We determine the pressure at which H4C5 (P2_1/c) has a minimum direct gap of 3.261 eV. The tolerance is 0.009 eV. Calculations use r2SCAN+D3(BJ) as implemented in the unnamed code. Calculations are available only at 0, 0.5, 1 and 1.5 GPa.

Our first run uses 0 GPa and returns 3.335 eV.

The opening run, at an extreme setting, returns too high a value. This leaves settings on one side only. With 0.5 GPa, the result is 3.280 eV.

The direction is correct and the distance is not yet sufficient. A run at 1 GPa returns 3.234 eV.

No available setting meets the target. The neighbouring settings 0.5 GPa and 1 GPa bracket 3.261 eV, but both miss the tolerance. 0.5 GPa comes closest and gives 3.280 eV. A straight line between the two results crosses the target near 0.71 GPa.